## Search among crystals that contain iron for a given Debye temperature

This entry seeks a crystal with a Debye temperature of 492.83 K, within 9.00 K, among 12 crystals that contain iron. Each candidate is calculated in turn with MACE-MPA-0, using MACE.

The table below lists the mean nearest-neighbour distance for each candidate, taken from earlier calculations.

| candidate | structure | mean nearest-neighbour distance (Å) |
|---|---|---|
| BaFeCoAs2 | I-4m2 | 2.54 |
| Fe2Co3Pt | Cmmm | 2.47 |
| Fe4Co3Ni | Im-3m | 2.47 |
| FeCo2S4 | spinel | 2.16 |
| VFeAs2 | Pmn2_1 | 2.41 |
| FeRh | CsCl type | 2.61 |
| FeCu | P4/mmm | 2.50 |
| Fe2Pd3Pt2 | I4/mmm | 2.67 |
| FeSiPb | Ima2 | 2.61 |
| MnFeCo2Ni4 | P-4m2 | 2.50 |
| Fe3NiCuPt | Pm | 2.55 |
| ZnFeCo2 | P4/mmm | 2.47 |

In earlier results for crystals that contain iron, those with a larger mean nearest-neighbour distance have mostly shown a lower Debye temperature. The search makes use of this.

Fe3NiCuPt is taken first. Its Debye temperature is 349.58 K. The result falls short of the target. The next candidate is therefore VFeAs2, whose mean nearest-neighbour distance is smaller at 2.41 Å, and it yields 429.63 K. The value lies below the target, so FeCo2S4, whose mean nearest-neighbour distance of 2.16 Å is smaller, is calculated next, giving 491.50 K. This crystal meets the target within the tolerance and is the one sought, found after three runs.